The aim is to establish, by PBEsol calculations in Quantum ESPRESSO, the biaxial strain in the (001) plane at which the Poisson's ratio of GeO2 (rutile) equals 0.275 to within 0.002. Only the settings -1.5, -0.75, 0, +0.75 and +1.5 % are available for calculation.

At -0.75 % the result is 0.268.
That is too low. To establish the direction, a second run at +0.75 % was made, giving 0.250.
A straight line through the last two runs reaches the target at about -1.33 %. The nearest available setting is -1.5 %, which gives 0.276.
This meets the target of 0.275 within tolerance. The search is complete after three runs.